Among 13 crystals that contain gallium, we look for one with a density of 6.016 g/cm³ ± 0.200 g/cm³. Candidates are calculated one by one with PBEsol in SIESTA. Known beforehand is the mean atomic mass of every candidate:

```
candidate,structure,mean atomic mass (u)
GaInO3,C2/m,46.5
Sc2AlGaO6,R3,28.3
YGa3N4,P-43m,44.3
Al2Ga4AsP5,Pmm2,46.9
Ga2InSbP2,Imm2,73.0
GaIn3Sb4,R3m,112.7
GaAg3O3,R32,63.0
Li2GaPt,F-43m,69.7
KGaF4,I-4m2,30.8
ScAlGa2O6,R-3,30.7
AlGa2P3,P3m1,43.2
Ga5Mo2,P4/mbm,77.2
AlGaIn4Sb6,Cm,107.2
```

For crystals that contain gallium, a higher mean atomic mass has mostly gone with a higher density in earlier results, and the choice follows this. Starting with Sc2AlGaO6, the calculation gives 4.579 g/cm³. To raise the result, the next crystal has a higher mean atomic mass: GaInO3, 46.5 u, giving 6.141 g/cm³. That is the crystal we were looking for, found after two runs.